Searching crystals of space group Pa-3 for a given minimum optical phonon frequency

Which of these 10 crystals of space group Pa-3 has a minimum optical phonon frequency of 89.56 cm⁻¹, within 3.00 cm⁻¹? We find out by calculating one candidate after another with PET-OMAD-S in UPET. For every candidate, the mean nearest-neighbour distance is available from earlier calculations. They are listed below.

```
candidate  mean nearest-neighbour distance (Å)
CuBr                                     2.422
PdTe2                                    2.722
GaAs                                     2.431
RhTe2                                    2.660
FeSe2                                    2.356
NiAs2                                    2.374
FeTe2                                    2.559
CoSe2                                    2.367
SiO2                                     1.820
IrSe2                                    2.482
```

The choice is guided by earlier results for crystals of space group Pa-3, in which a larger mean nearest-neighbour distance mostly meant a lower minimum optical phonon frequency.

The first crystal calculated is PdTe2. Result: 51.10 cm⁻¹. Too low. So next a crystal with a smaller mean nearest-neighbour distance: FeTe2, whose mean nearest-neighbour distance is 2.559 Å. It gives 94.32 cm⁻¹. On a straight line through the last two points, the target needs a mean nearest-neighbour distance of roughly 2.577 Å. Nearest among those left: RhTe2, at 2.660 Å. It gives 59.63 cm⁻¹. So this is where the search stops. Going by the results so far and the rule we used to pick candidates, the crystal we want should have a mean nearest-neighbour distance between 2.559 Å and 2.660 Å. None of the untried candidates falls in that range. The closest we got was FeTe2's, at 94.32 cm⁻¹.